Finding the biaxial strain in the (110) plane that gives SiC (zinc blende) a chosen isotopically pure lattice thermal conductivity at 300 K

This search looks for the biaxial strain in the (110) plane that gives SiC (zinc blende) an isotopically pure lattice thermal conductivity at 300 K of 502.5 W/(m K) ± 4.0 W/(m K). The runs are made with PBEsol in the unnamed plane-wave code. Runs are possible only at 0, +0.5, +1 and +1.5 %.

A first calculation at 0 % yields 528.5 W/(m K). At the extreme setting of the first run, the value is too high. This leaves settings on one side only. The search moves to +0.5 %. It gives 500.4 W/(m K). This matches the target of 502.5 W/(m K) within the tolerance. The search stops here. For exactly 502.5 W/(m K), interpolation between the runs gives about +0.463 %.